We look for the pressure that brings the mean nearest-neighbour distance of NiICl (R3m) to 2.514 Å, allowing a tolerance of 0.002 Å. The calculations use PBE+D3(BJ) in GPAW 26.7.0. Calculations are available only at 0, 1, 2 and 4 GPa, so the answer has to be one of these settings.

Starting at 0 GPa, we find 2.538 Å. The value so far is too high. Since pressure usually brings the atoms closer together, the next setting to try is 2 GPa, which gives 2.513 Å. That is close enough to 2.514 Å, and the search stops after two runs. For the record, interpolating between the runs gives about 1.92 GPa as the setting for exactly 2.514 Å.